Step by step: matching a target minimum direct gap among crystals of space group Imm2

Here we search among 9 crystals of space group Imm2 for a minimum direct gap of 0.55 eV. A result within 0.05 eV counts as a match. We calculate the candidates one after another with PBEsol in GPAW. The crystal structures used here were relaxed beforehand with a different method, r2SCAN. For each candidate, the mean atomic mass is already available. The table below lists it.

```json
[
  {"candidate": "Cd3Se2S", "mean atomic mass (u)": 88},
  {"candidate": "ZnCd2SeS2", "mean atomic mass (u)": 72},
  {"candidate": "BaSrZr2O6", "mean atomic mass (u)": 50},
  {"candidate": "B3SbAsP", "mean atomic mass (u)": 43},
  {"candidate": "B3SbAs2", "mean atomic mass (u)": 51},
  {"candidate": "SiGeSn2O8", "mean atomic mass (u)": 39},
  {"candidate": "Ga3SbAsP", "mean atomic mass (u)": 73},
  {"candidate": "Al2GaSb3", "mean atomic mass (u)": 81},
  {"candidate": "Al2InSb3", "mean atomic mass (u)": 89}
]
```

Earlier calculations on crystals of space group Imm2 show a trend that guides our choice: crystals of this kind with a higher mean atomic mass mostly have a smaller minimum direct gap. We start with B3SbAs2, whose minimum direct gap comes out as 1.38 eV. The result is above the target. Moving to a higher mean atomic mass leads to ZnCd2SeS2, whose mean atomic mass is 72 u. The calculation gives 0.99 eV. Since the value exceeds the target, the next candidate should have a higher mean atomic mass. The calculation for Al2GaSb3, whose mean atomic mass is 81 u, gives 0.88 eV. To bring the value down, a crystal with a higher mean atomic mass is needed. Cd3Se2S, with a mean atomic mass of 88 u, gives 0.57 eV. That is within the tolerance, which means we have found the crystal we wanted.